To find the biaxial strain in the (010) plane at which WMo3Se8 (Imm2) attains a band gap of 0.484 eV, within 0.010 eV, we performed a series of LDA calculations with SIESTA 5.4.2. Prior to these calculations, the crystal structures were relaxed with PBE+D3(BJ). Since runs are possible only at 0, +1.2, +2.4 and +3.6 %, the answer is restricted to these values.

The first calculation, at 0 %, gives 0.756 eV. With the first run at the edge of the range giving too high a value, the search could continue in one direction only, and the run at +2.4 % then gave 0.706 eV. Although the change went the right way, it was too small, and the next calculation was therefore made further on, at +3.6 %. It yields 0.480 eV. The result is thus within the tolerance, and the search concluded after three runs in total.